Find which of 11 crystals that contain gold has a Fermi velocity within 0.20 ×10⁵ m/s of 5.92 ×10⁵ m/s. Each candidate is calculated in turn, using PBEsol+SOC in FLEUR. All structures were first relaxed using PBEsol. The table gives the known mean atomic mass of each candidate.

```
candidate,mean atomic mass (u)
LuYAuOs (F-43m),162.77
CdAg2Au (P-3m1),131.28
ZnAu3 (Cu3Au type),164.07
Al2Au (antifluorite),83.64
Ag2AuSb (P-3m1),133.62
LiAu (CsCl type),101.95
AuPt (P4/mmm),196.03
InAuO (P4/mmm),109.26
InAg2Au (P-3m1),131.88
Ag2AuSn (P-3m1),132.85
Au3Pb (Cu3Au type),199.53
```

For crystals that contain gold, earlier results show the Fermi velocity is mostly lower where the mean atomic mass is higher. That points the way.

The calculation for Al2Au, taken first, gives 10.31 ×10⁵ m/s.

The value is too high. Moving to a higher mean atomic mass, LuYAuOs (162.77 u) gives 6.05 ×10⁵ m/s.

The result agrees with the target of 5.92 ×10⁵ m/s within the tolerance, so this is the crystal sought.